Finding the right biaxial strain in the (10-10) plane for the strain normal to the plane of WB2 (P6_3/mmc)

For WB2 (P6_3/mmc), we want a strain normal to the plane of −0.280 % (within 0.050 %) and ask which biaxial strain in the (10-10) plane gives it. Calculations with PBE in VASP were used to find out. The runs were limited to -1, -0.5, +0.5 and +1 %, so no other settings were available to us.

We started at +1 % and got −0.542 %. Since a crystal that is stretched in a plane usually gets thinner across it and our value was too low, it made sense to try −0.5 % next. That run gave 0.272 %. The linear estimate from the last two runs is about +0.52 %. We used +0.5 %, the nearest available setting, which gives −0.270 %. That lies within the tolerance of the target, so no more runs are needed.